Among 10 crystals that contain lanthanum, a crystal is sought whose elastic constant C12 is 68.9 GPa, to within 3.0 GPa. For this purpose the elastic constant C12 is calculated candidate by candidate with SevenNet-l3i5+D3(BJ) using SevenNet.

Values of the formation energy are available from earlier calculations for all candidates and are summarised in the following table.

| candidate | structure | formation energy (eV/atom) |
|---|---|---|
| LaY2AlO6 | R3 | -3.4010 |
| LaLuAl2O6 | P4/mmm | -3.3385 |
| NaLaSn2O6 | P4/mmm | -2.1851 |
| LaAgSeO | P3m1 | -1.6753 |
| LaScAl2O6 | P-3m1 | -3.1855 |
| La2ScAlO6 | P4/mmm | -3.4138 |
| LaH2F | P6/mmm | -1.7089 |
| La2ScAlO6 | R-3 | -3.5081 |
| LaYScAlO6 | R3 | -3.3631 |
| LaBiTe2O | P4/nmm | -1.5894 |

In earlier results for crystals that contain lanthanum, the elastic constant C12 mostly falls as the formation energy rises, a higher formation energy going with a lower elastic constant C12. This trend guides the selection.

The calculation is first performed for La2ScAlO6 (R-3), yielding an elastic constant C12 of 142.2 GPa.

Since the value exceeds the target, a candidate with a higher formation energy is chosen, namely LaAgSeO (-1.6753 eV/atom). The calculation yields 71.0 GPa.

After two runs, LaAgSeO is found to meet the target, with 71.0 GPa.